Suppose we need a crystal with a transverse speed of sound of 6.07 km/s, within 0.30 km/s, and we have 12 crystals of two elements to choose from. The transverse speed of sound is calculated with r2SCAN+rVV10 in VASP 6.6.1, one candidate at a time. For each candidate we also know the mean nearest-neighbour distance from previous calculations. These values are collected in the following table.

\begin{tabular}{lr}
\hline
candidate & mean nearest-neighbour distance (Å) \\
\hline
YN (zinc blende) & 2.2767 \\
NbC (rock salt) & 2.2509 \\
SnS (NiAs type) & 2.9129 \\
TaRu3 (Cu3Au type) & 2.7363 \\
AlCo (CsCl type) & 2.4386 \\
TiN (rock salt) & 2.1159 \\
BN (zinc blende) & 1.5634 \\
CrSi2 (I4/mmm) & 2.4444 \\
HgSe (wurtzite) & 2.6671 \\
HfAg3 (Cu3Au type) & 2.9574 \\
SiC (zinc blende) & 1.8842 \\
NbIr3 (Cu3Au type) & 2.7620 \\
\hline
\end{tabular}

Earlier results for crystals of two elements show that those with a larger mean nearest-neighbour distance mostly have a lower transverse speed of sound, and we can use this to guide our choice.

We begin with BN, whose transverse speed of sound comes out as 10.74 km/s.

The result is too high. Following our rule, we turn to NbC, which has a larger mean nearest-neighbour distance of 2.2509 Å, and obtain 5.21 km/s.

From a linear estimate based on the last two results, the target lies at a mean nearest-neighbour distance of about 2.1440 Å. Among those left, TiN is nearest (2.1159 Å) and gives 6.13 km/s.

This crystal therefore meets the target of 6.07 km/s within the tolerance, and the search stops after three runs.